### Tuning the minimum direct gap of Al2SbAs (R3m) by biaxial strain in the (0001) plane

To find the biaxial strain in the (0001) plane at which Al2SbAs (R3m) had a minimum direct gap of 0.412 eV, within 0.004 eV, a series of PBE calculations was run in GPAW. The calculations were restricted to the settings -2.4, -1.6, -0.8 and 0 %, and no other values were accessible.

The first run, at −1.6 %, gave 0.441 eV. The value lay above the target, but one run did not indicate the direction of change. A second run at −0.8 % gave 0.410 eV. The result lay within the tolerance of the target, so the search for 0.412 eV was complete after two runs.